### Finding the right pressure for a chosen lattice parameter a in HfNb3Si4 (Pmmm)

At which pressure does the lattice parameter a of HfNb3Si4 (Pmmm) reach 3.566 Å, give or take 0.004 Å? Calculations with PET-MAD-S 1.6 in UPET 0.3.1 can answer that. Only 0, 4, 8, 12 and 16 GPa are available as settings for the runs.

A first calculation at 0 GPa yields 3.627 Å.

Physics gives a clear hint here, since pressure usually shortens the lattice parameters. As the value so far is too high, the next step is 8 GPa, which yields 3.585 Å.

A linear estimate from the last two runs points to about 11.6 GPa. The nearest setting we can use is 12 GPa, and it gives 3.568 Å.

With this result inside the tolerance, the search is complete after three runs.

All of the runs mentioned so far are collected below, in the order they were done.

\begin{tabular}{lr}
\hline
pressure (GPa) & a (Å) \\
\hline
0 & 3.627 \\
8 & 3.585 \\
12 & 3.568 \\
\hline
\end{tabular}